**The maximum zone-centre phonon frequency without LO shift of crystals of space group R3m: a search for a given value**

To find a crystal among 15 crystals of space group R3m with a maximum zone-centre phonon frequency without LO shift of 353.48 cm⁻¹, within 20.00 cm⁻¹, the candidates were calculated one by one with PET-OMAD-S, using UPET. Each candidate's mean atomic mass was available in advance and is shown in the table below.

| candidate | mean atomic mass (u) |
|---|---|
| Cd5Te4Se | 115 |
| Mg2AsI | 63 |
| InBAsP | 58 |
| Si4GeCN8 | 22 |
| HfSiC2 | 58 |
| Zr2HfNb2N5 | 62 |
| ZrSiGeC | 51 |
| GePb2C | 125 |
| Y2Sc2AlN5 | 36 |
| Ag4HgRh2Si | 108 |
| ZrZnSb2 | 100 |
| Zn4CdSeS4 | 58 |
| Ga2SbAs | 84 |
| AlGa3SbP3 | 56 |
| ScTiCN | 30 |

Earlier results for crystals of space group R3m showed that those with a higher mean atomic mass mostly had a lower maximum zone-centre phonon frequency without LO shift, and this guided the choice of candidates.

1. Starting with Y2Sc2AlN5, the maximum zone-centre phonon frequency without LO shift was found to be 648.10 cm⁻¹.
2. To bring the value down, the search moved to a higher mean atomic mass: Ga2SbAs, with 84 u, gave 244.16 cm⁻¹.
3. From the last two results, a straight line suggested a mean atomic mass of about 71 u. Among those left, Mg2AsI was nearest at 63 u, and its result was 340.60 cm⁻¹.

The search was complete when Mg2AsI gave 340.60 cm⁻¹, meeting the target of 353.48 cm⁻¹ after three runs.